### Rb2SnCl6 (Fm-3m): finding the share of Cl replaced by Br that gives the wanted band gap

Here we look for a share of Cl replaced by Br that brings the band gap of Rb2SnCl6 (Fm-3m) to 1.6 eV. The tolerance is 0.1 eV. The runs use PBE+D3 in GPAW 26.7.0. The structures used here come from an earlier relaxation with PBE. The calculations can be done at 0, 16.7, 50, 83.3 and 100 %. No other settings are available.

First run: at 0 %, we get 2.5 eV. The first run sat at one end of the settings, and the value was too high. There is nowhere to go but the other way. So the next run uses 16.7 %, which gives 2.1 eV. From the last two runs, a linear estimate puts the target at about 38 %. We take 50 %, the closest available. It gives 1.6 eV. Good, that is within the tolerance. No more runs are needed.

The table below lists all of these runs, in the order they were made.

```
share replaced (%)  band gap (eV)
0                             2.5
16.7                          2.1
50                            1.6
```